Screening crystals that contain calcium for a wanted shear modulus

The question for this entry: which of 11 crystals that contain calcium has a shear modulus of 57.7 GPa, within 2.0 GPa? We calculate the shear modulus with PBEsol in VASP, one candidate at a time. From earlier calculations we already know the volume per atom of every candidate. Here they are:

```
candidate	structure	volume per atom (Å³)
Ca3AuN	Pm-3m	21.7
Ca2RuH6	Fm-3m	10.0
CaGeBH	P3m1	13.0
CaFeH3	cubic perovskite	8.3
CaZn3O4	Pm-3m	10.7
Ca2AuP	Heusler	21.9
CaCuH3	cubic perovskite	9.1
BaCaAlRuO6	F-43m	11.5
Ca6SiGeO2	Fm-3m	20.4
SrCa2AsN	P4/mmm	22.6
CaCd3O4	Pm-3m	13.1
```

A useful guide for crystals that contain calcium: in earlier results, a larger volume per atom mostly came with a lower shear modulus. We choose candidates with this in mind. The first candidate is Ca3AuN. Its shear modulus comes out as 33.5 GPa. The result is below the target. We move to a smaller volume per atom and pick CaCd3O4 (13.1 Å³), which gives 58.5 GPa. This is within the tolerance, so the search ends with this crystal after two runs.